A density of 2.53 g/cm³, with a tolerance of 0.30 g/cm³, is to be found among 16 crystals that contain niobium. Each candidate is calculated separately with SevenNet-l3i5 in SevenNet 0.13.0.

The following table lists the mean atomic mass of the candidates, which is known beforehand.

| candidate | mean atomic mass (u) |
|---|---|
| Ta3Nb3AlPt (R3) | 130.5 |
| KNbO3 (R3m) | 36.0 |
| TaNb2In (P2/c) | 120.4 |
| LiNbO2 (P3m1) | 33.0 |
| ZrNbPb2O6 (P4/mmm) | 69.5 |
| HfTiNbVSi8 (Amm2) | 49.6 |
| NbSi2O6 (C222) | 27.2 |
| NbNi2Rh (P4/mmm) | 78.3 |
| Sr3MgNb2O9 (P-3m1) | 41.1 |
| NbW (Cmme) | 138.4 |
| NbInO4 (Cmmm) | 45.3 |
| NbGaSn2O6 (P4/mmm) | 49.6 |
| SrNbO3 (Imma) | 45.7 |
| Cs4NbGaBr12 (R-3m) | 91.8 |
| ZrTaNb2N4 (P3m1) | 64.3 |
| TiNb4N5 (I4/mmm) | 49.0 |

Since earlier results for crystals that contain niobium show that a higher density is mostly found together with a higher mean atomic mass, the candidates were chosen accordingly.

1. HfTiNbVSi8 was calculated first and gives 5.57 g/cm³.
2. This is too high, so a crystal with a lower mean atomic mass is taken next: NbSi2O6, with a mean atomic mass of 27.2 u. It gives 2.61 g/cm³.

The search therefore stops here, since this is the crystal that was sought.